Volume per atom of LiAlSn2O6 (R3) as a function of biaxial strain in the (0001) plane

At which biaxial strain in the (0001) plane does LiAlSn2O6 (R3) reach a volume per atom of 11.096 Å³, within 0.030 Å³? Runs with SevenNet-l3i5 in SevenNet 0.13.0 answer this. Runs are possible only at -1.2, 0, +1.2 and +2.4 %.

The starting run, at 0 %, yields 10.932 Å³. As stretching a crystal usually gives it more volume, a value that is too low calls for a step toward +2.4 %. That run gives 11.300 Å³.

A straight line through the last two runs reaches the target near +1.1 %. Nearest available setting +1.2 % gives 11.115 Å³. This is within tolerance of the target, so the search ends.